Question: at which biaxial strain in the (001) plane does the band gap of Ba2TiSnO6 (P4/mmm) reach 1.619 eV, within 0.030 eV? Calculations with LDA in GPAW are used to find out. The crystal structures were relaxed beforehand with PBE. Calculations are limited to 0, +1.5, +3 and +4.5 %.

Run 1, at 0 %, yields 2.025 eV.

First run used the outermost setting, and the value was too high. That leaves settings on one side only. Next: +3 %, which gives 1.637 eV. That is within the tolerance of the target, so the search stops here.